Screening crystals that contain silicon by effective hole mass

Among 9 crystals that contain silicon, we look for an effective hole mass of 0.98 mₑ, within 0.06 mₑ. Calculations with PBE+D3 in CP2K test the candidates one after another. We start from earlier calculations. They give the following minimum direct gap for the candidates.

| candidate | minimum direct gap (eV) |
|---|---|
| MgSiO3 (Imm2) | 4.24 |
| Si2GeSnO8 (P3) | 3.31 |
| SiSnSe4 (P2) | 0.92 |
| SiSe2 (C2) | 1.45 |
| Si5SnC6 (P3m1) | 2.48 |
| SiO2 (Fddd) | 6.84 |
| Si3CO8 (C2) | 6.26 |
| Mg4SiSnO8 (F-43m) | 3.13 |
| SiGeO4 (Cmmm) | 2.53 |

Earlier results for crystals that contain silicon show a trend. Those with a larger minimum direct gap mostly have a larger effective hole mass. This guides the choice.

1. We start with Si2GeSnO8. The result is 2.34 mₑ.
2. That is too high. So a crystal with a smaller minimum direct gap comes next: SiSe2, whose minimum direct gap is 1.45 eV. It gives 1.00 mₑ.

The result matches 0.98 mₑ within the tolerance. The search among the crystals stops here.